Sifting through crystals that contain aluminium for a given Young's modulus

Among 15 crystals that contain aluminium, the aim is one with a Young's modulus of 201.0 GPa, give or take 9.0 GPa. The Young's modulus is calculated with PET-OMAD-S in UPET for one candidate after another.

As a starting point, here is the mean nearest-neighbour distance of each candidate from earlier calculations.

```
candidate    structure  mean nearest-neighbour distance (Å)
Al3AsP2         Pmn2_1                                 2.38
Al2GaAs2N         Imm2                                 2.10
Ga3AlN4             Pm                                 1.92
Mg4AlSb           R-3m                                 2.80
Al6Sb3AsP2        Pmm2                                 2.50
HfAlC2          P4/mmm                                 2.22
Al2Ga2InAs5        R3m                                 2.47
AlIn4SbAsP3         P1                                 2.50
AlW6              Fmmm                                 2.71
AlGa3In2P6          Cm                                 2.39
YScAlN3             Cc                                 1.99
ScAlN2            P3m1                                 1.94
GaAlN2            R-3m                                 2.05
Al2GaIn2Sb5         Cm                                 2.69
Al2In3BN6         P31m                                 1.82
```

Earlier results for crystals that contain aluminium show that those with a larger mean nearest-neighbour distance mostly have a lower Young's modulus, which helps guide the choice.

1. First up is Al2Ga2InAs5, with a result of 83.4 GPa.
2. Since the value is below the target, Al2GaAs2N follows, its mean nearest-neighbour distance of 2.10 Å being smaller. It returns 123.8 GPa.
3. To bring the value up, a crystal with a smaller mean nearest-neighbour distance is chosen: Al2In3BN6, at 1.82 Å. It gives 200.8 GPa.

That matches the target of 201.0 GPa, so this crystal is the one sought.